Which of 12 crystals of three elements has an elastic constant C11 of 156.9 GPa, within 9.0 GPa? We calculate the elastic constant C11 one candidate at a time with PET-OMAD-S in UPET.

The following table collects the volume per atom of the candidates from earlier calculations.

```
candidate         volume per atom (Å³)
Zn2AsH (P4/mmm)                 13.839
NbAl6W (P4/mmm)                 15.214
YAgSb2 (P4/nmm)                 23.430
Si5Ge3Sn2 (R3m)                 23.213
GaBAs2 (P3m1)                   17.897
MgRuAs2 (R3m)                   22.758
Ca2CdH6 (I4/mmm)                10.810
Hg2SeS (P-4m2)                  27.036
Mo2AsP (P-6m2)                  14.870
Na3LiI4 (P-43m)                 40.599
Sr5Ge3H (I4/mcm)                27.828
YGa3N4 (Pm-3m)                  11.046
```

Among crystals of three elements, a larger volume per atom mostly goes with a lower elastic constant C11, according to earlier results. The search uses this to pick candidates. For Mo2AsP, the first candidate, we get 278.1 GPa. To bring the value down, we take Hg2SeS, a crystal with a larger volume per atom of 27.036 Å³. The result is 79.0 GPa. A linear estimate from the last two results suggests a volume per atom of roughly 22.276 Å³. The closest remaining candidate is MgRuAs2, with 22.758 Å³, whose calculation yielded 54.2 GPa. The result for MgRuAs2 moves away from the target, against the rule of thumb, so volume per atom does not decide everything. We continue the search. To bring the value up, we take NbAl6W, a crystal with a smaller volume per atom of 15.214 Å³. The result is 173.0 GPa. The linear estimate through the last two points is a volume per atom of 16.236 Å³. The nearest candidate still open is GaBAs2, with 17.897 Å³. The result is 156.2 GPa. This is the crystal in question, and the search ends after five runs.